Here we search 10 crystals of space group Imm2 that contain nitrogen for a longitudinal speed of sound of 7.62 km/s, allowing 0.07 km/s either way. Every calculation is a PET-MAD-S 1.6 run in UPET 0.3.1, made for one candidate before moving on. The known mean atomic masses of the candidates are these.

<table>
<tr><th>candidate</th><th>mean atomic mass (u)</th></tr>
<tr><td>ZrHfNbN3</td><td>67.44</td></tr>
<tr><td>Hf3Ge3N8</td><td>61.82</td></tr>
<tr><td>Zr4NbC3N2</td><td>52.18</td></tr>
<tr><td>Ti3MoN2</td><td>44.59</td></tr>
<tr><td>TaNb3N4</td><td>64.46</td></tr>
<tr><td>ZrHf4CN4</td><td>87.32</td></tr>
<tr><td>Al4GaP4N</td><td>31.56</td></tr>
<tr><td>YSc2In2N5</td><td>47.85</td></tr>
<tr><td>CaGe6N8</td><td>39.19</td></tr>
<tr><td>Al2Ga3Sb3N2</td><td>65.64</td></tr>
</table>

Earlier results for crystals of space group Imm2 that contain nitrogen show that those with a higher mean atomic mass mostly have a lower longitudinal speed of sound. We use this to guide the choice.

Starting with TaNb3N4, the calculation gives 7.50 km/s. To bring the value up, we move to Hf3Ge3N8, whose mean atomic mass of 61.82 u is lower. Its result is 5.93 km/s. The value for Hf3Ge3N8 lies further from the target than before. The mean atomic mass is evidently not all that counts, and we proceed. To bring the value up, we move to CaGe6N8, whose mean atomic mass of 39.19 u is lower. Its result is 5.96 km/s. That is too low, so we turn to a crystal with a lower mean atomic mass: Al4GaP4N, whose mean atomic mass is 31.56 u. It gives 7.59 km/s. With this result we have found the crystal sought, and the search ends.